For AgInTe2 (I-42d), the share of In replaced by Al giving a lattice parameter a of 9.062 Å, to within 0.010 Å, was sought through a series of calculations with r2SCAN in VASP. At no setting other than 0, 25, 50, 75 and 100 % was a run possible.

The first run, at 50 %, gave 9.115 Å. Because the value was too high and the direction of change was not yet known, 75 % was tried next, with a result of 9.064 Å. This was within the tolerance, and the search ended.